# Selecting one of the crystals that contain titanium by its density of states near the Fermi level

Among 15 crystals that contain titanium, one was sought whose density of states near the Fermi level came to 0.69 states/eV per atom, to within 0.03 states/eV per atom. The candidates were calculated one by one with revPBE, using SIESTA.

The mean nearest-neighbour distance of each candidate was known from earlier calculations and is listed in the following table.

\begin{tabular}{lrr}
\hline
candidate & structure & mean nearest-neighbour distance (Å) \\
\hline
Ba2TiNbO6 & P4/mmm & 2.209 \\
TiN & rock salt & 2.137 \\
TiPtSi & F222 & 2.628 \\
TiNiSi2 & P4/mmm & 2.616 \\
TiWC2 & P4/mmm & 2.171 \\
Ti4HCl & P2/m & 2.278 \\
TiC & rock salt & 2.178 \\
TiH2 & I4/mmm & 1.927 \\
TiNi & CsCl type & 2.622 \\
TiTaO4 & Cmmm & 2.021 \\
TiAlCoPt & Pmmm & 2.647 \\
HfTi3P3C & R3m & 2.418 \\
TiPdPt2Si4 & Pm & 2.493 \\
Ti2N & rutile & 2.091 \\
TiCo2Mo & Heusler & 2.613 \\
\hline
\end{tabular}

For crystals that contain titanium, earlier work had found that the density of states near the Fermi level tended to be higher when the mean nearest-neighbour distance was larger. This served as a guide in choosing candidates.

1. The first crystal calculated was HfTi3P3C. Its density of states near the Fermi level came out at 0.49 states/eV per atom.
2. The value lay below the target. The next candidate therefore had a larger mean nearest-neighbour distance: TiCo2Mo, with 2.613 Å, which gave 0.71 states/eV per atom.

It was thus the crystal that had been looked for, with a result matching the target of 0.69 states/eV per atom.